**Finding a crystal with a given volume per atom among crystals of space group C2/c**

Aim of this series: pick out, from 9 crystals of space group C2/c, a crystal with a volume per atom of 16.28 Å³ within 0.20 Å³, calculating one candidate at a time with MACE-MPA-0 in MACE. Known beforehand, the mean atomic mass of each candidate is listed below.

```
candidate  mean atomic mass (u)
Ca2VN3                    28.85
Zn3As2O8                  36.46
AuPt3                    195.55
Al2Si2O7                  20.19
ZrTa2C3                   81.53
Zn3Sb2O8                  43.67
CoH2SeO5                  24.44
ScGaO3                    32.54
Zn3P2O8                   29.70
```

The next candidate was chosen using earlier results for crystals of space group C2/c, in which a higher mean atomic mass mostly came with a larger volume per atom.

1. Run 1 was on Zn3Sb2O8. The volume per atom came to 15.44 Å³.
2. To bring the value up toward the target, a higher mean atomic mass was tried: ZrTa2C3, at 81.53 u, which gave 11.72 Å³.
3. ZrTa2C3 went the wrong way, against the rule of thumb. The mean atomic mass evidently did not decide the result alone. Continued. Result too low. Moved to a higher mean atomic mass with AuPt3 (195.55 u): 16.17 Å³.

That matched the target of 16.28 Å³ within the tolerance, and the search among crystals stopped here.